Finding the strain along [11-20] under uniaxial stress at which SbI3 (P6_3) reaches a target volume per atom

To find the strain along [11-20] under uniaxial stress that brings the volume per atom of SbI3 (P6_3) to 42.918 Å³ (tolerance 0.050 Å³), we ran a series of r2SCAN+D3(BJ) calculations in VASP 6.6.1. Within this study, runs can be made at -3.6, -2.4, -1.2 and 0 % and at no other setting.

We started at -2.4 %, which gives 43.014 Å³. At this stage the result was too high. It is known that stretching a crystal usually gives it more volume, so -3.6 % was chosen next, giving 42.745 Å³. Linear interpolation between the results for the adjacent settings -3.6 % and -2.4 % reaches the target of 42.918 Å³ at about -2.8 %, but no available setting lies there. Both results fall outside the tolerance, and the closer one, 43.014 Å³, belongs to -2.4 %.